Task: find which of 9 films with (11-20) faces that contain antimony has a surface energy of 0.517 J/m², within 0.030 J/m². The surface energy is calculated for one candidate at a time, with PBEsol in GPAW.

The candidates and their mean nearest-neighbour distance, as found in earlier calculations, are as follows.

| candidate | crystal structure | film | mean nearest-neighbour distance (Å) |
|---|---|---|---|
| B3BiSbAs(11-20) | P3m1 | 5.5 Å | 2.10 |
| AuGe2SbTe5(11-20) | P3m1 | 8.5 Å | 2.75 |
| Ga2InSb3(11-20) | P3m1 | 4.4 Å | 2.64 |
| AlB2Sb2As(11-20) | P3m1 | 5.7 Å | 2.20 |
| Al2SbP(11-20) | R3m | 4.1 Å | 2.39 |
| GaBSbAs(11-20) | R3m | 7.7 Å | 2.19 |
| ZnAlSbTe(11-20) | R3m | 8.7 Å | 2.61 |
| BiSb(11-20) | R3m | 8.9 Å | 2.98 |
| GaInSbAs(11-20) | P3m1 | 6.4 Å | 2.56 |

The choice follows a trend seen in earlier results. For films with (11-20) faces that contain antimony, those with a larger mean nearest-neighbour distance mostly have a lower surface energy.

First candidate: GaBSbAs(11-20). Its surface energy is 0.774 J/m². The result is above target. We move to a larger mean nearest-neighbour distance and pick Al2SbP(11-20) (2.39 Å). Result: 0.562 J/m². Too high. We choose GaInSbAs(11-20), with a larger mean nearest-neighbour distance of 2.56 Å. It gives 0.392 J/m². Search closed. Based on the results so far and the search rule, the target crystal should have a mean nearest-neighbour distance between 2.39 Å and 2.56 Å. No untried candidate falls in that range. The closest result was that of Al2SbP(11-20), at 0.562 J/m².